**Finding the biaxial strain in the (0001) plane that gives FeCoNi2 (R-3m) a chosen maximum atomic spin moment**

We want the maximum atomic spin moment of FeCoNi2 (R-3m) to come to 2.297 μB, within 0.005 μB, and ask which biaxial strain in the (0001) plane achieves this. The answer comes from PBEsol calculations in VASP. We can carry out runs at -1.5, -1, -0.5 and 0 % and at no other settings.

Starting at 0 %, we find 2.367 μB. Starting at an end of the range gave a value that was too high. That leaves a single direction to search in, and the next choice is -0.5 %. It yields 2.332 μB.

A straight line through the last two runs reaches the target at about -1.00 %. The nearest setting available is -1 %, which gives 2.297 μB. This result lies within the tolerance, which completes the search.